This search determined the strain along [010] under uniaxial stress at which the density of NbB (Cmcm) equalled 7.73 g/cm³ within 0.01 g/cm³, using PBEsol in VASP. Calculations could be carried out only at -1, -0.5, 0, +0.5 and +1 %.

At +1 %, the starting point, the result was 7.64 g/cm³.

It was known that stretching a crystal usually lowers its density. As the value was too low, 0 % was chosen next, and it gave 7.68 g/cm³.

A straight line through the last two runs reached the target at about -1.25 %. The nearest available setting, -1 %, gave 7.73 g/cm³.

This met the tolerance, and the search stopped after three runs.